### Worked example: searching crystals that contain cobalt for a given quasiparticle mass enhancement

Suppose a quasiparticle mass enhancement of 2.25 is required, within 0.05. Which of 8 crystals that contain cobalt provides it? We calculate candidates one at a time, using w2dynamics with PBEsol+DMFT. All geometries come from an earlier relaxation with r2SCAN. The calculations assume a paramagnet at 600 K. Here are the candidates together with their maximum instantaneous d-shell moment, taken from earlier calculations.

```
candidate     structure  max. instantaneous moment of a d shell (μB)
AlGaCo2          P4/mmm                                          1.3
Al7CoNi4Pt2          Pm                                          1.3
Co2NiPt5         I4/mmm                                          1.9
CoSn             P6/mmm                                          1.4
Co3Pt        Cu3Au type                                          1.7
CoCu7             P-6m2                                          1.7
LuInCo2            Pmma                                          1.6
VCo2SiGe           Cmcm                                          2.5
```

For crystals that contain cobalt, a larger maximum instantaneous d-shell moment mostly goes with a larger quasiparticle mass enhancement, as earlier results show. We use this to choose.

To start, we take Al7CoNi4Pt2, which gives 1.29.

To bring the value up, the next candidate has a larger maximum instantaneous d-shell moment: Co2NiPt5 (1.9 μB). It returns 3.30.

Next, a linear estimate gives a maximum instantaneous d-shell moment of about 1.6 μB, and LuInCo2, with 1.6 μB, is the closest candidate left. It gives 2.42.

By a straight line through the two latest results, the target lies near a maximum instantaneous d-shell moment of 1.5 μB. Trying CoSn (1.4 μB) gives 1.43.

Here the search ends without a result. By the rule that guided it and the outcome of the four runs, the wanted maximum instantaneous d-shell moment lies between 1.4 μB and 1.6 μB. Since none of the untried candidates falls in that interval, there is nothing left to compute. The closest value obtained was 2.42, for LuInCo2.